The strain along [110] under uniaxial stress at which the transverse strain of BaCaTi2O6 (P4/mmm) reaches 0.11 %, within 0.02 %, was sought by calculations at the PBEsol level with SIESTA. The accessible settings are restricted to -1, -0.5, +0.5 and +1 %, and no runs are possible at any other value.

At +1 %, a value of -0.22 % was obtained in the first run. So far the result is too low. It is known that a crystal that is stretched in one direction usually shrinks across it. Accordingly, -0.5 % is chosen as the next setting, and 0.12 % is obtained.

The target of 0.11 % is thus met within the tolerance, and the search is ended after two runs. An exact value of 0.11 % would, by interpolation between the runs, correspond to about -0.456 %.